**Searching crystals that contain silicon for a given maximum atomic spin moment**

Which of 8 crystals that contain silicon has a maximum atomic spin moment of 0.42 μB, within 0.05 μB? The maximum atomic spin moment was calculated for one candidate at a time with PW91 in GPAW. All calculations start from structures relaxed with PBE. The following table lists the density of states near the Fermi level of each candidate, taken from earlier calculations.

| candidate | structure | DOS within 0.2 eV of the Fermi level (states/eV per atom) |
|---|---|---|
| HfMnIn2Si2 | P-3m1 | 0.7 |
| HfTiCoSi2 | I-4m2 | 0.8 |
| Ru4SiGe | P-6m2 | 1.4 |
| VRuSi | P-62m | 1.2 |
| LaFeSi | I4_1md | 1.2 |
| ZrTiCoSi2 | I-4m2 | 0.9 |
| VPtSi | P-62m | 0.6 |
| MnSi | P2_13 | 0.6 |

For crystals that contain silicon, earlier results indicate that the maximum atomic spin moment is mostly smaller where the density of states near the Fermi level is higher. The choice of candidates follows this tendency.

For ZrTiCoSi2, the first candidate, the calculated maximum atomic spin moment is 0.74 μB. The value lies above the target. VRuSi, whose density of states near the Fermi level is higher at 1.2 states/eV per atom, is therefore calculated next and gives 0.45 μB. The result falls within the tolerance, so this crystal is the one that was looked for, and the search ends after two runs.